We search for the biaxial strain in the (0001) plane at which the mean nearest-neighbour distance of Si2GeSn (R3m) equals 2.462 Å within 0.002 Å, using GFN1-xTB in tblite. Runs can only be done at -3.6, -2.4, -1.2 and 0 %. Nothing in between is available.

The first run, at -3.6 %, gives 2.438 Å. So far the result is too low. It is known that stretching a crystal usually moves its atoms apart. This points to -1.2 % as the next setting, and it gives 2.462 Å. The target of 2.462 Å is met within the tolerance, and the search finishes after two runs.